Band gap across crystals that contain nitrogen

Which of 8 crystals that contain nitrogen has a band gap of 2.88 eV, within 0.20 eV? Candidates are calculated one at a time with r2SCAN in Quantum ESPRESSO. The geometries used here come from an earlier relaxation with PBEsol.

For guidance, the table gives the known mean atomic mass of every candidate.

<table>
<tr><th>candidate</th><th>structure</th><th>mean atomic mass (u)</th></tr>
<tr><td>RbAlH8N4</td><td>P4/n</td><td>12.6</td></tr>
<tr><td>MnN</td><td>rock salt</td><td>34.5</td></tr>
<tr><td>NaNO2</td><td>Imm2</td><td>17.2</td></tr>
<tr><td>AlBN2</td><td>P3m1</td><td>16.5</td></tr>
<tr><td>WN</td><td>P6_3/mmc</td><td>98.9</td></tr>
<tr><td>NaNO3</td><td>R-3c</td><td>17.0</td></tr>
<tr><td>ScV4N5</td><td>P4/mmm</td><td>31.9</td></tr>
<tr><td>YScAlN3</td><td>P2/m</td><td>33.8</td></tr>
</table>

Guiding the choice: in earlier results for crystals that contain nitrogen, those with a higher mean atomic mass mostly had a smaller band gap.

A first calculation on WN returns 0.00 eV. The result lies below the target, so the search moves to a lower mean atomic mass. YScAlN3, at 33.8 u, gives 0.69 eV. Below target, so the next pick is RbAlH8N4, whose mean atomic mass, 12.6 u, is lower. Result: 3.81 eV. The two most recent results, joined by a straight line, point to a mean atomic mass of roughly 18.9 u. NaNO2, with 17.2 u, is the nearest remaining candidate, and its calculation gave 2.83 eV. Found it. This crystal meets the tolerance after four runs.